### Search over strain along [0001] under uniaxial stress for a chosen volume per atom of Zn3GaInO6 (R3m)

For Zn3GaInO6 (R3m), the strain along [0001] under uniaxial stress giving a volume per atom of 11.766 Å³, to within 0.010 Å³, was sought through a series of calculations with PET-MAD-S 1.6 in UPET 0.3.1. Only the settings -3, -1.5, 0, +1.5 and +3 % were open to calculation.

The run at 0 % came first and gave 11.736 Å³. The result up to this point was too low. Because stretching a crystal usually gives it more volume, the setting was changed to +3 %. This gave 11.884 Å³.

The results at 0 % and +3 % fell on either side of the target, so +1.5 %, between them, was chosen next. The result was 11.808 Å³. The search ended without a matching setting. Between 0 % and +1.5 %, which were adjacent, the results bracketed 11.766 Å³ without either lying within the tolerance. The nearest value, 11.736 Å³, belonged to 0 %. A straight line through both results crossed 11.766 Å³ near +0.6 %.